The task is to find which of 14 crystals that contain rubidium has a mean nearest-neighbour distance of 3.02 Å, to within 0.05 Å. The mean nearest-neighbour distance is calculated for one candidate at a time with PBEsol in Quantum ESPRESSO 7.5. Each candidate's mean atomic mass is known in advance, as shown here.

\begin{tabular}{lr}
\hline
candidate & mean atomic mass (u) \\
\hline
RbW3 (Fm-3m) & 159.2 \\
RbScO2 (R-3m) & 40.6 \\
CsRbSCl6 (P4\_2/mmc) & 51.5 \\
Rb2KBiF6 (Fm-3m) & 53.3 \\
RbTiCuN2 (P-4m2) & 45.0 \\
RbNaLi2O2 (Pmn2\_1) & 25.7 \\
RbClO4 (Cmcm) & 30.8 \\
RbNaO (P4/nmm) & 41.5 \\
RbNa2 (P-3m1) & 43.8 \\
CsRbNiF6 (F-43m) & 43.5 \\
RbK2BiCl6 (Fm-3m) & 58.5 \\
CsRbScTlCl6 (F-43m) & 68.0 \\
RbCl (CsCl type) & 60.5 \\
RbCaBr3 (cubic perovskite) & 73.1 \\
\hline
\end{tabular}

Among crystals that contain rubidium, a higher mean atomic mass has generally gone with a larger mean nearest-neighbour distance in earlier results, and the search is steered accordingly. RbScO2 was calculated first and gives 2.32 Å. The value falls short of the target. We therefore moved to RbCaBr3, whose mean atomic mass is higher at 73.1 u, and obtained 3.04 Å. This crystal meets the requirement, and no further candidates need checking.